**Finding the biaxial strain in the (0001) plane that gives HgSe (P3_221) a chosen band gap**

In this search, the setting that changes is the biaxial strain in the (0001) plane, and the goal is a band gap of 1.044 eV for HgSe (P3_221), within 0.007 eV. All runs use LAK in VASP. Before these calculations, each structure was relaxed with another method, PBE+D3(BJ). Only the following settings can be computed: 0, +0.75, +1.5 and +2.25 %.

Starting at 0 %, the calculation returns 1.026 eV. The first run already used a setting at one end of the available range, and its result came out too low. That leaves only settings on one side to try, so the next run uses +0.75 %. It gives 1.059 eV. No available setting hits the target. The neighbouring settings 0 % and +0.75 % bracket 1.044 eV, yet both results miss it by more than the tolerance allows. The nearest is +0.75 %, which gives 1.059 eV, and a linear estimate between them places the target at roughly +0.41 %.